### A search among crystals of space group R-3 for a given band gap: progress report

Using PBE in FLEUR, we calculate the band gap of 17 crystals of space group R-3 one at a time until we find one at 6.10 eV, within 0.20 eV. The mean atomic mass is already known for each candidate and is listed in the table below.

```
candidate  mean atomic mass (u)
CaLa2SnO6                    53
Sc3GaO6                      30
LiNbO3                       30
HfWH2O6                      46
Li2TaSbO6                    41
FeCu5Sn6                     90
LiTaO3                       47
Sm2TiAlO6                    47
Ti3Ni4                       54
SnSb7                       121
Ni6Pd                        66
NiCu5Sn6                     91
ScGaF6                       29
CdSnO3                       56
CsBiF6                       57
La3LuO6                      69
Y3Pd4                        99
```

Within crystals of space group R-3, earlier results link a higher mean atomic mass to a smaller band gap in most cases. This relation shapes the choice of candidates.

A first run for Sc3GaO6 yields 4.22 eV.

Too low. We therefore moved to a lower mean atomic mass and took ScGaF6, with 29 u. It yields 6.23 eV.

This crystal is the one we were looking for, so the search stops here.